A formation energy of -0.94 eV/atom, to within 0.03 eV/atom, is the aim of a search among 12 crystals of space group R3m that contain sulfur. Candidates are calculated one at a time with AM05 in SIESTA 5.4.2.

Known values of the mean atomic mass are given for all candidates in the following table.

```
candidate     mean atomic mass (u)
ZnCd2HgSe2S2                  89.1
MgPbSeS                       85.6
CsS3Cl                        52.9
CaMnSeS                       51.5
Mg2SeSO2                      31.9
Hg2TeS                       140.2
Mg2Zn3S5                      40.5
Mg3Cd4Se5S2                   70.1
Zn3Hg2Se3S2                   89.8
Mg3Hg4Se5S2                   95.3
Zn3Cd2S5                      58.1
Mg3Zn4Se5S2                   56.7
```

Earlier results for crystals of space group R3m that contain sulfur indicate that a higher mean atomic mass mostly comes with a higher formation energy, and the candidates are chosen with this in mind.

1. The first candidate is ZnCd2HgSe2S2, for which a formation energy of -0.50 eV/atom is obtained.
2. This is too high, so a crystal with a lower mean atomic mass is taken next: Mg2Zn3S5, with 40.5 u. It gives -0.92 eV/atom.

This crystal matches the target of -0.94 eV/atom, and the search is stopped.